Matching of a target band gap within a set of crystals with the zinc-blende structure

The task is to identify which of 10 crystals with the zinc-blende structure has a band gap of 1.0 eV within 0.1 eV. Candidates are calculated one after another with B3LYP, using VASP. Prior to these calculations, all structures had been relaxed with PBEsol.

Known values of the mean atomic mass are collected for every candidate in the table below.

```
candidate  mean atomic mass (u)
InSb                        118
CdS                          72
CdSe                         96
AlP                          29
GaP                          50
AlAs                         51
ZnS                          49
SiC                          20
CuI                          95
AlSb                         74
```

In earlier results for crystals with the zinc-blende structure, the mean atomic mass and the band gap mostly change in opposite directions. This relation, limited to crystals with the zinc-blende structure, served as a guide in the search.

For GaP, the first candidate, the band gap is calculated to be 2.8 eV. With the result above the target, InSb is selected next for its higher mean atomic mass of 118 u. This yields 0.7 eV. As the value falls short of the target, a candidate with a lower mean atomic mass is chosen, namely CdSe (96 u), which yields 1.9 eV. The search for a crystal with 1.0 eV was ended after three runs. The results indicate that such a crystal should have a mean atomic mass between 96 u and 118 u, yet the untried candidates all lie outside this range. The closest result is that of InSb, 0.7 eV.